### Selecting from crystals that contain calcium by maximum zone-centre phonon frequency without LO shift

This search looks for a crystal with a maximum zone-centre phonon frequency without LO shift of 701.9 cm⁻¹, within 50.0 cm⁻¹, among 14 crystals that contain calcium. The maximum zone-centre phonon frequency without LO shift is calculated with MACE-MPA-0 in MACE, one candidate at a time. Earlier calculations give the volume per atom for every candidate. They are listed below.

\begin{tabular}{lrr}
\hline
candidate & structure & volume per atom (Å³) \\
\hline
Ca2TiRuO6 & I4/m & 11.700 \\
Ca2Co2O5 & P4/mmm & 11.911 \\
CaNbAsO6 & P312 & 12.996 \\
Ca2ZrSnO6 & P4/mmm & 13.942 \\
Ca3TiAs2C & P-6m2 & 22.873 \\
CaCO3 & R-3c & 12.618 \\
CaPbC2O6 & R-3 & 13.969 \\
CaLi4HgSn2 & R-3m & 20.984 \\
RbCa4AsO3 & P-6m2 & 24.962 \\
CaCdPtSn & Amm2 & 22.810 \\
Ca2CuSbO4 & P4/mmm & 14.151 \\
BaCaNb2O6 & P4mm & 13.854 \\
Ca3Ti2SnO9 & Cmmm & 12.325 \\
Ca8Bi3PO2 & Amm2 & 26.259 \\
\hline
\end{tabular}

For crystals that contain calcium, earlier results show a trend. Where the volume per atom is larger, the maximum zone-centre phonon frequency without LO shift is mostly lower. The choice of candidates follows this trend.

The search begins with BaCaNb2O6, which gives a maximum zone-centre phonon frequency without LO shift of 580.8 cm⁻¹. The result lies below the target. The search moves to a smaller volume per atom. The next candidate is Ca3Ti2SnO9, with 12.325 Å³. It yields 840.7 cm⁻¹. A linear estimate from the last two results points to a volume per atom of about 13.142 Å³. The closest remaining candidate is CaNbAsO6, with 12.996 Å³. Its result is 702.6 cm⁻¹. This crystal meets the tolerance. The search among candidates is complete.